For CsRbSiI5Br (Imm2), the aim is a band gap of 0.67 eV within 0.03 eV. The thickness of a film with (010) faces is varied, and each setting is calculated with PBEsol in VASP. The calculations are restricted to the following settings: 4, 7.9, 11.9 and 15.9 Å.

The first run, at 15.9 Å, gives 0.31 eV. The starting setting was at one end of the range, and the value it produced is too low. This leaves only settings on one side to try. We therefore continue with 11.9 Å, which yields 0.34 eV.

The last step went the right way but not far enough, so the next run is at 4 Å, further on. It gives 1.01 eV. Since the results at 4 Å and 11.9 Å bracket the target, we try 7.9 Å, which lies in between, and obtain 0.68 eV. After four runs, the setting 7.9 Å gives 0.68 eV and satisfies the target.